# Dependence of the transverse speed of sound of ZnO (wurtzite) on biaxial strain in the (0001) plane

For ZnO (wurtzite), the biaxial strain in the (0001) plane is varied until the transverse speed of sound is within 0.01 km/s of 2.59 km/s. All runs use PBEsol in Quantum ESPRESSO 7.5. Calculations are available only at -2.25, -1.5, -0.75 and 0 %.

A first calculation at 0 % gives 2.62 km/s.

-0.75 % is run second. The first run used an extreme setting and gave too high a value, which leaves only settings on one side. The value for -0.75 % is 2.59 km/s. This is within the tolerance, and the search ends.